### Adjustment of biaxial strain in the (111) plane to reach the required volume per atom of K2Sn2O3 (I2_13)

Objective: find the biaxial strain in the (111) plane at which the volume per atom of K2Sn2O3 (I2_13) reaches 21.06 Å³, within 0.04 Å³. Method: PET-MAD-S 1.6 calculations in UPET. Calculations can be carried out for -0.8, 0, +0.8 and +1.6 % only, and at no other setting.

Run 1 at 0 %: 20.80 Å³.

Status: too low. Because stretching a crystal usually gives it more volume, the search moves to +0.8 %, which yields 21.06 Å³.

The result meets the target of 21.06 Å³ within tolerance. The search ends after two runs.